Using GPAW 26.7.0 with PBE, candidates among 10 crystals of space group Cm are calculated one by one until one has a density of 4.97 g/cm³, within 0.20 g/cm³. Already available for all candidates is the mean atomic mass:

<table>
<tr><th>candidate</th><th>mean atomic mass (u)</th></tr>
<tr><td>SiSnPb</td><td>118.0</td></tr>
<tr><td>La2Ga3Ir2Sb3</td><td>123.7</td></tr>
<tr><td>MgZn3Se4</td><td>67.0</td></tr>
<tr><td>Be4SiGe3As4P4</td><td>44.1</td></tr>
<tr><td>Al3AsP2</td><td>36.3</td></tr>
<tr><td>AlGaInSb2As</td><td>88.3</td></tr>
<tr><td>MgZn6CdO8</td><td>41.1</td></tr>
<tr><td>AlGa7As8</td><td>69.7</td></tr>
<tr><td>ZnFeSeS</td><td>58.1</td></tr>
<tr><td>HfNb5C5</td><td>63.9</td></tr>
</table>

Choice of candidate uses a trend from earlier results: among crystals of space group Cm, those with a higher mean atomic mass mostly have a higher density.

Starting with SiSnPb, the density comes out at 6.05 g/cm³. Since the value is too high, a crystal with a lower mean atomic mass is chosen next. This is AlGaInSb2As, with 88.3 u, and it gives 4.94 g/cm³. It meets the target of 4.97 g/cm³. This is the crystal sought.